This entry determines the pressure at which the density of Al2CuAg2Ir (P-4m2) reaches 8.556 g/cm³, within 0.050 g/cm³, using MACE-MPA-0 calculations in MACE. Of all possible settings, only 0, 4, 8, 12 and 16 GPa are covered by calculations.

The search begins at 0 GPa, with a result of 7.972 g/cm³. Given that pressure raises the density, and that the present result is too low, the search continues with 4 GPa. The value there is 8.275 g/cm³. A straight line through the last two runs reaches the target at about 7.7 GPa. The nearest available setting is 8 GPa, which gives 8.532 g/cm³. The search is complete after three runs, since the result lies within the tolerance.